Finding the strain along [1-100] under uniaxial stress that gives GaSe (P-6m2) a chosen minimum direct gap

At which strain along [1-100] under uniaxial stress does the minimum direct gap of GaSe (P-6m2) reach 2.33 eV, within 0.02 eV? We answer this with TASK calculations in GPAW 26.7.0. The crystal structures used here come from an earlier relaxation with HSE06+D3. Our calculations admit no settings other than -3.6, -2.4, -1.2 and 0 %.

The search opens with a run at -1.2 %. It yields 2.46 eV.

Too high a value and only one run leave the direction open. A second calculation at -2.4 % returns 2.58 eV.

The last two runs, joined by a straight line, point to roughly +0.1 %. We choose 0 %, the nearest available setting, and find 2.33 eV.

Here the result reaches the target of 2.33 eV within the tolerance, and the search ends.